Finding the pressure that gives Rb2TaNbO6 (Pmm2) the required mean nearest-neighbour distance

We want the pressure at which Rb2TaNbO6 (Pmm2) has a mean nearest-neighbour distance of 2.0981 Å, to within 0.0010 Å. The runs below use r2SCAN in VASP 6.6.1. Keep in mind that the calculations are available at 0, 5, 10 and 20 GPa and at no other settings.

A first calculation at 0 GPa returns 2.0951 Å. Starting from an extreme setting, the first result was too low. Settings on that side are exhausted by definition, so we move inward to 10 GPa. The result there is 2.1118 Å.

The target lies between the results at 0 GPa and 10 GPa, so the next run is at 5 GPa, between the two. It gives 2.1026 Å. No setting meets the tolerance. The target of 2.0981 Å lies between the results for 0 GPa and 5 GPa, which are neighbours among the available settings, but neither is close enough. The closest is 0 GPa, at 2.0951 Å. A straight line between the two results reaches the target at about 2.0 GPa.